## Finding the pressure that gives CoNi2RuSi8 (Cmmm) its wanted lattice parameter c

Calculations with PBE in VASP 6.6.1 tell us at which pressure the lattice parameter c of CoNi2RuSi8 (Cmmm) equals 3.84 Å within 0.01 Å. The available runs use 0, 4, 8 and 12 GPa, and nothing lies in between.

A first run at 8 GPa returns 3.78 Å. At this point the value is too low. The next run uses 0 GPa, because pressure usually shortens the lattice parameters, and it gives 3.84 Å. This lies within the tolerance, so the search stops after two runs.